# Tl3AsS3 (R3m): finding the shear strain between [0001] and [11-20] that gives a wanted mean nearest-neighbour distance

At what shear strain between [0001] and [11-20] does the mean nearest-neighbour distance of Tl3AsS3 (R3m) reach 2.5803 Å, within 0.0006 Å? Calculations with PET-OMAD-S in UPET 0.3.1 were used to find out. Calculations are available only at the following settings: 0, +2.25, +4.5 and +6.75 %.

A first calculation at 0 % yields 2.5920 Å. The first run sat at one end of the available settings and its value came out too high. That leaves only the settings on one side, so the next run uses +4.5 %, which gives 2.5895 Å. The change went the right way but too little. Pushing on to +6.75 % gives 2.5801 Å. That is close enough to the target of 2.5803 Å, and the search ends.